### Finding the shear strain between [110] and [001] that gives BP (zinc blende) a chosen mean nearest-neighbour distance

The question here is which shear strain between [110] and [001] brings the mean nearest-neighbour distance of BP (zinc blende) to 1.9386 Å, with a tolerance of 0.0010 Å. The runs were done with PBEsol in Quantum ESPRESSO 7.5. The set of possible settings is limited to 0, +1.12, +2.25 and +3.38 %.

The search begins with a run at 0 %, which gives 1.9574 Å. An extreme setting was used first, and the result was too high. The remaining candidates all lie on one side of it. Next is +1.12 %, with a result of 1.9509 Å. From the last two runs, a linear estimate places the target at about +3.2 %. At +3.38 %, the nearest available setting, we obtain 1.9382 Å. The result lies within the tolerance, and the search is done after three runs.